Which of these 10 crystals of space group Pm has a maximum zone-centre phonon frequency without LO shift of 749.8 cm⁻¹, within 20.0 cm⁻¹? We find out by calculating one candidate after another with PET-OMAD-S in UPET. Earlier calculations give the mean nearest-neighbour distance for each candidate, as follows.

```
candidate    mean nearest-neighbour distance (Å)
Ta2NbCN2                                   2.089
Ti3Al4Pt                                   2.675
ZrTi3Si4                                   2.497
AlGa7As5P3                                 2.392
SiGe5P8                                    2.314
Cd3Pd3P2                                   2.490
Hf2Ta3V3C8                                 2.121
HfTiSi4N8                                  1.767
Ga7BP8                                     2.227
Sn2Pb6TeSe7                                3.012
```

In earlier results for crystals of space group Pm, mean nearest-neighbour distance and maximum zone-centre phonon frequency without LO shift mostly move in opposite directions: a larger mean nearest-neighbour distance, a lower maximum zone-centre phonon frequency without LO shift. That tells us where to look.

Starting with Ti3Al4Pt, we get a maximum zone-centre phonon frequency without LO shift of 373.9 cm⁻¹.

Too low, so we go to a smaller mean nearest-neighbour distance: Hf2Ta3V3C8 (2.121 Å), which gives 750.4 cm⁻¹.

This is the crystal that was sought, with a value matching 749.8 cm⁻¹.